The aim is a maximum atomic spin moment of 2.40 μB (tolerance 0.01 μB) for AlFe3 (Fm-3m), to be reached by varying the biaxial strain in the (111) plane. Calculations use PBEsol in the unnamed plane-wave code. Only the settings -2, -1, 0, +1 and +2 % are admissible for the calculations.

The search begins at -2 %, with a result of 2.27 μB. The opening run at the edge of the range produced a value that is too low. With one side excluded, the search continues at -1 %, which yields 2.31 μB.

The last two results, joined by a straight line, meet the target at roughly +1.2 %. At +1 %, the nearest setting, the calculation yields 2.38 μB. Drawing a straight line through the last two results points to about +1.6 %. The run at +2 %, closest to this, gives 2.40 μB. This lies within the tolerance, and the search ends after four runs.